Target uniaxial stress for Ga2HgSe4 (I-4) and the strain along [001] under uniaxial stress that gets there

Runs with PBEsol in VASP are used to pin down the strain along [001] under uniaxial stress at which the uniaxial stress of Ga2HgSe4 (I-4) equals 0.20 GPa, to within 0.05 GPa. Only -1.5, -0.75, +0.75 and +1.5 % are on offer as run settings.

The first run, at +1.5 %, gives 0.47 GPa. Because more stretching needs more tensile stress, and the current value is too high, +0.75 % is the setting to try next. It gives 0.23 GPa. That is within the tolerance of the target, so the search stops here after two runs.